Aim: a crystal among 16 crystals of space group R3m with a Young's modulus of 98.14 GPa, within 4.00 GPa. Method: PET-OMat-S in UPET, one candidate at a time.

Before starting, I collect the known mean nearest-neighbour distance of each candidate from earlier calculations in a table.

```
candidate     mean nearest-neighbour distance (Å)
MgTe                                        2.819
Cs2Rb2Au7Sn2                                2.993
NaSc3HgSb3As                                2.778
ZrTaSiC                                     2.350
Cr3PO7                                      1.753
HfNb4C2N3                                   2.224
Ge3C                                        2.139
AlIn4As3P2                                  2.573
InAuTeSe                                    2.727
Ga4InBi5                                    2.815
Si7Ge2Pb                                    2.412
Cu4Ag3Pt                                    2.627
Sn4SeS7                                     2.612
Mn2CoCuSb2                                  2.532
NaLi2AgCl4                                  2.689
Cu4SeC4S3N4                                 1.487
```

Earlier results for crystals of space group R3m show that those with a larger mean nearest-neighbour distance mostly have a lower Young's modulus. I use this to guide the choice of the next candidate.

1. My first calculation is for NaSc3HgSb3As. It gives 29.38 GPa.
2. Too low. The next candidate has a smaller mean nearest-neighbour distance: ZrTaSiC (2.350 Å). The result is 97.21 GPa.

With this crystal the target is met, and I end the search after two runs.